Matching a required volume per atom within crystals of space group Fm-3m

The target is a volume per atom of 15.308 Å³, with a tolerance of 0.200 Å³, among 8 crystals of space group Fm-3m. Each candidate is calculated separately with EAM in LAMMPS. The table below gives the known mean atomic mass of each candidate.

```
candidate,mean atomic mass (u)
Pd7W,116
AgW3,165
TiMo3,84
TiW3,150
AuW3,187
CuW3,154
Fe3Pd,68
Ni7Pd,65
```

The choice follows a trend seen in earlier results for crystals of space group Fm-3m: those with a higher mean atomic mass mostly have a larger volume per atom as well.

First up is AgW3. Its volume per atom comes out at 16.642 Å³.

Too high. The next candidate is TiW3, whose mean atomic mass is lower at 150 u, and it gives 16.329 Å³.

The last result lies above the target. Going to a lower mean atomic mass, the choice is Pd7W with 116 u, giving 15.225 Å³.

With this result inside the tolerance, the search is complete after three runs.